**Selection of crystals that contain lutetium by maximum zone-centre phonon frequency without LO shift**

Which of 11 crystals that contain lutetium has a maximum zone-centre phonon frequency without LO shift of 709.9 cm⁻¹, within a tolerance of 20.0 cm⁻¹? To answer this, the maximum zone-centre phonon frequency without LO shift is computed for each candidate in turn with PET-OMat-S in UPET.

Earlier calculations provide the bulk modulus of each candidate, as listed in the following table.

| candidate | structure | bulk modulus (GPa) |
|---|---|---|
| LuSc2N3 | P-3m1 | 186 |
| LaLuIr6B4 | P6/mmm | 242 |
| LuCo5 | P6/mmm | 129 |
| LuCoRh | Imma | 132 |
| LuVHg | I4mm | 73 |
| LuPtSn2 | P4/mmm | 97 |
| LuPtBi | half-Heusler | 95 |
| LuFePt | Imma | 118 |
| LuGa2Ni2 | I4/mmm | 111 |
| LuScC3N6 | Cm | 110 |
| Lu3CoPt2Bi3 | Imm2 | 87 |

In crystals that contain lutetium, a higher bulk modulus has usually been associated with a higher maximum zone-centre phonon frequency without LO shift. This observation, limited to crystals that contain lutetium, guides the order in which candidates are examined.

The first candidate is Lu3CoPt2Bi3, and its maximum zone-centre phonon frequency without LO shift comes out at 167.2 cm⁻¹.

Because this value is below the target, the next calculation concerns LuCo5, whose bulk modulus is higher, at 129 GPa. It returns 291.7 cm⁻¹.

The value lies below the target. The next candidate is therefore LuSc2N3, with a higher bulk modulus of 186 GPa, and its calculation yields 624.6 cm⁻¹.

As the result is too low, LaLuIr6B4 is chosen next, its bulk modulus of 242 GPa being higher. It produces 716.7 cm⁻¹.

With this value the search is complete, as this crystal meets the requirement.